**Finding the pressure that gives Sr2TiSnO6 (I4/m) a target lattice parameter c**

Search over pressure for Sr2TiSnO6 (I4/m), target lattice parameter c 8.017 Å within 0.005 Å, using PBE in VASP. Only 0, 2, 4, 6 and 8 GPa are available as settings.

Start at 0 GPa, giving 8.117 Å. So far the value is too high. It is known that pressure usually shortens the lattice parameters, so the next run uses 4 GPa and gives 8.063 Å.

The last two points, joined by a straight line, give about 7.4 GPa. Closest available is 8 GPa, giving 8.016 Å. This lies within tolerance. No further runs are needed.